Objective: the pressure at which Pd (fcc) has a Drude plasma energy of 7.170 eV, to within 0.040 eV. Method: PBE as implemented in Quantum ESPRESSO 7.5. Calculations are available only at the following settings: 0, 5, 10, 15 and 20 GPa.

The first setting, 0 GPa, yields 6.995 eV. An extreme setting was tried first. Its result was too low, which leaves only the settings on one side of it. Of these, 5 GPa is run next and gives 7.197 eV. This agrees with the target within the tolerance. The search ends after two runs. An interpolated value of about 4.33 GPa corresponds to exactly 7.170 eV.